### Searching crystals that contain silicon for a target mean nearest-neighbour distance

Among 15 crystals that contain silicon, we seek one with a mean nearest-neighbour distance of 1.7457 Å within 0.0300 Å. The calculations use LDA as implemented in Quantum ESPRESSO 7.5, one candidate at a time.

For guidance, the known mean atomic mass of each candidate appears below.

| candidate | structure | mean atomic mass (u) |
|---|---|---|
| In2Si2O7 | C2/m | 36.16 |
| MgSiAs2 | I-42d | 50.56 |
| Mo5SiB2 | I4/mcm | 66.18 |
| ScZrNi4Si4 | Cmmm | 48.33 |
| LaOs2Si2 | I4/mmm | 115.11 |
| SiGeSn2 | Pmm2 | 84.53 |
| ZrCo6Si2Ge4 | P-6m2 | 60.89 |
| SiGeN2O | Cm | 28.95 |
| Si3GeO8 | C2 | 23.74 |
| LaSiO | R-3m | 61.00 |
| VSi | Cmmm | 39.51 |
| CoMoSi | half-Heusler | 60.99 |
| SiSn | Imm2 | 73.40 |
| ScCu2Si2 | I4/mmm | 45.64 |
| ZrSiO4 | Pmmn | 30.55 |

Earlier results for crystals that contain silicon show that a higher mean atomic mass mostly goes with a larger mean nearest-neighbour distance. This trend guides the choice of candidates.

We start with Si3GeO8, which gives 1.6229 Å. The value lies below the target, so we move to a higher mean atomic mass. ZrSiO4 has 30.55 u and gives 1.8657 Å. By a linear estimate, the target corresponds to a mean atomic mass of about 27.18 u. SiGeN2O, at 28.95 u, is the nearest remaining choice. It yields 1.6997 Å. The search ends without a match. The results so far and the search rule place the wanted crystal at a mean atomic mass between 28.95 u and 30.55 u. No untried candidate has a mean atomic mass in that range. The closest result was that of SiGeN2O, at 1.6997 Å.